## Crystals of space group Imm2 that contain sulfur: selection by minimum direct gap

Calculations with PBEsol in GPAW 26.7.0 are made for one candidate at a time to find which of 8 crystals of space group Imm2 that contain sulfur has a minimum direct gap of 1.5 eV to within 0.1 eV. Structures used here come from an earlier relaxation with r2SCAN.

The known mean atomic mass of each candidate is listed below.

```
candidate,mean atomic mass (u)
Zn2BeTeS2,55.2
ZnCd2SeS2,72.2
Cd3Se2S,87.9
Cd2HgSeS2,94.8
MgCd2SeS2,65.4
Cd3TeSeS,96.0
GaInTeS2,75.3
Cd3SeS2,80.1
```

For crystals of space group Imm2 that contain sulfur, earlier results link a higher mean atomic mass to a mostly smaller minimum direct gap. The next candidate is chosen on that basis.

The search begins with Cd3TeSeS, for which the result is 0.4 eV. Since the result is below target, MgCd2SeS2 is chosen for its lower mean atomic mass of 65.4 u. It gives 1.4 eV. The search ends here with this crystal. Total: two runs.